Which strain along [110] under uniaxial stress brings the volume per atom of SrHfO3 (cubic perovskite) to 13.79 Å³? We accept results within 0.01 Å³. Each run is done with CP2K at the optB88-vdW level. Runs are only possible at -1.6, -0.8, 0, +0.8 and +1.6 %.

We start at 0 %. The result is 13.90 Å³.

The search stands at a value that is too high. It is known that stretching a crystal usually gives it more volume. Following that, the next setting is −0.8 %. It gives 13.84 Å³.

A straight line through the last two runs reaches the target at about −1.47 %. The nearest available setting is −1.6 %, which gives 13.79 Å³.

That is within the tolerance of the target. The search ends here.